For CuIr (WC type), which strain along [1-100] under uniaxial stress brings the density to 16.32 g/cm³? We accept a result within 0.01 g/cm³. Calculations are done with PBEsol, using VASP 6.6.1. The available settings are -2.25, -1.5, -0.75 and 0 %. No other values can be run.

We start at 0 %. The result is 16.28 g/cm³.

We try -0.75 % next, because the value is too low and stretching a crystal usually lowers its density. The run gives 16.32 g/cm³.

This meets the target of 16.32 g/cm³. The search took two runs.